# Screening crystals of space group I4/mmm for a required minimum direct gap

The task is to find which of 11 crystals of space group I4/mmm has a minimum direct gap of 4.79 eV, within 0.20 eV. The minimum direct gap is computed with HSE06 in VASP 6.6.1, one candidate at a time. For each candidate we already have the volume per atom from previous calculations, as listed here:

```
candidate   volume per atom (Å³)
Ca2ZrO4                   14.368
HfPb2Se4                  28.730
Ba2ZrO4                   16.802
Ba2HfSe4                  30.964
Sr2SnO4                   14.848
Ca2SnO4                   13.725
Rb2Li2Br2O                24.605
Sr2HfSe4                  29.302
Bi2TeO2                   20.047
Ca2HfSe4                  27.844
MgGe2SeS2                 19.866
```

We rely on a trend seen earlier for crystals of space group I4/mmm: where the volume per atom is larger, the minimum direct gap is mostly smaller. This helps decide which candidate comes next. First up is Rb2Li2Br2O, with a calculated minimum direct gap of 3.37 eV. That is below the target, so the next candidate should have a smaller volume per atom: MgGe2SeS2, whose volume per atom is 19.866 Å³. It gives 0.88 eV. The rule of thumb failed for MgGe2SeS2, whose result moved away from the target. Volume per atom is only part of the picture, and the search goes on. Since the value is too low, the next choice is Ca2SnO4, whose volume per atom of 13.725 Å³ is smaller. It yields 5.06 eV. The last two results, joined by a straight line, indicate a volume per atom of about 14.122 Å³. The next candidate is therefore Ca2ZrO4, whose volume per atom of 14.368 Å³ is closest, and the calculation gives 5.04 eV. Since the value is too high, the next choice is Sr2SnO4, whose volume per atom of 14.848 Å³ is larger. It yields 4.91 eV. This crystal meets the target of 4.79 eV within the tolerance, so it is the one we were looking for, found after five runs.